Which strain along [010] under uniaxial stress gives CoNi2PtSi4 (Pm) a uniaxial stress of 0.93 GPa, within 0.10 GPa? We address this with PET-OMAD-S calculations in UPET. Calculations are available only at -1.6, -0.8, +0.8 and +1.6 %.

The first run, at +1.6 %, gives 1.24 GPa. The result to date is too high. The next step follows from the fact that more stretching needs more tensile stress. Setting +0.8 % gives 0.60 GPa. The target of 0.93 GPa lies between the results for +0.8 % and +1.6 %. These are neighbouring settings. Neither result lies within the tolerance. The closest is +1.6 %, with 1.24 GPa. Linear interpolation reaches the target at about +1.21 %.